# Progress on finding a wanted density among crystals that contain chromium

Our aim is a crystal with a density of 2.029 g/cm³, within 0.300 g/cm³, among 10 crystals that contain chromium. We calculate candidates one after the other with PBE in the unnamed plane-wave code. Each candidate comes with a known mean atomic mass, listed below.

```
candidate           mean atomic mass (u)
Cr2MoSi6 (C222)                     40.9
Ta3CrN4 (P-43m)                     81.4
CrOs3 (Cu3Au type)                 155.7
CrB3S2 (P6/mmm)                     24.8
Zr2CrO3 (P6/mmm)                    47.1
CrMo3Ge8 (P4/mmm)                   76.7
CrCd2 (P6/mmm)                      92.3
NbCrC3 (P-6m2)                      36.2
Cr3BiO4 (P-43m)                     53.6
Ba3CrP4 (P-43m)                     73.5
```

Among crystals that contain chromium, a higher mean atomic mass mostly goes with a higher density, according to earlier results. The search uses this to pick candidates. The first candidate is Zr2CrO3, and its density comes out at 5.705 g/cm³. The last value lies above the target, so the next candidate needs a lower mean atomic mass. We choose CrB3S2 (24.8 u), which gives 2.292 g/cm³. The result identifies this crystal as the one sought, which completes the search.